Finding a crystal with a given density among crystals of two elements

I search 13 crystals of two elements for a density of 4.03 g/cm³, within 0.20 g/cm³, calculating each candidate in turn with AM05 in ABINIT 10.8.3. I start from the known mean atomic mass of the candidates, listed here.

```
candidate    structure  mean atomic mass (u)
SnO2            rutile                  50.2
AlNi         CsCl type                  42.8
MoP            WC type                  63.5
NbAl5           P6_322                  38.0
BaO2            I4/mmm                  56.4
NaCl         rock salt                  29.2
GaF3         ReO3 type                  31.7
CdF2          fluorite                  50.1
BeTe       zinc blende                  68.3
BP         zinc blende                  20.9
BeTe          wurtzite                  68.3
SiSn          wurtzite                  73.4
AlF3         ReO3 type                  21.0
```

For crystals of two elements, earlier results link a higher mean atomic mass to a higher density in most cases. I pick candidates with this in mind.

I start with BaO2, which gives 5.64 g/cm³. Too high, so I move to a lower mean atomic mass and pick NbAl5 (38.0 u). The result is 3.94 g/cm³. This is the crystal I was looking for, so the search ends here.